### Finding the pressure that gives Si11Sn (Cm) a wanted density

The question here concerns Si11Sn (Cm): what pressure brings its density to 2.814 g/cm³, give or take 0.010 g/cm³? Calculations with r2SCAN, carried out in VASP, provide the answer. Runs can be made at 0, 2, 4, 6 and 8 GPa, but not at values in between or beyond these.

At 0 GPa, the initial run gives a value of 2.578 g/cm³. The result up to this point is too low. It is known that pressure raises the density, so the setting has to be shifted accordingly, and with 2 GPa the calculation gives 2.643 g/cm³. Drawing a straight line through the two latest results, we expect the target near 7.3 GPa. We therefore run at 8 GPa, the closest setting available, and obtain 2.812 g/cm³. With this result inside the tolerance, the search stops, having taken three runs in total.